### Screening crystals that contain oxygen for a target volume per atom

The search covers 11 crystals that contain oxygen and looks for a volume per atom of 13.7 Å³, allowing 0.2 Å³. Candidates are calculated singly with LDA, using CP2K 2026.2. For all candidates the mean atomic mass is known in advance, as the following table shows.

```
candidate,structure,mean atomic mass (u)
Sc2GaInO6,R-3,37
TiO2,fluorite,27
Sc2Ti2O7,C2/m,27
Mg3Zn2HgO6,Cm,42
LaIn4Bi3O12,Pm,71
VO,rock salt,33
MgZnCd2O4,R3m,47
LaScZnO4,I4mm,45
Al4O3,P2_1/m,22
CdGeH2O4,Pm,31
Al3InO6,R-3,29
```

Since, among crystals that contain oxygen, the volume per atom has mostly been larger where the mean atomic mass is higher, the workflow takes this into account when choosing the next candidate.

Starting the search, Al4O3 is calculated first and gives 11.9 Å³. This is too low, so the next candidate should have a higher mean atomic mass. The choice is VO, whose mean atomic mass is 33 u, and it gives 8.6 Å³. Contrary to the rule of thumb, VO lands further from the target, so the mean atomic mass cannot be the only factor. The search goes on. With the last result too low, LaIn4Bi3O12 is chosen next for its higher mean atomic mass of 71 u. Its calculation gives 13.6 Å³. This crystal satisfies the target within the tolerance, which ends the search after three runs.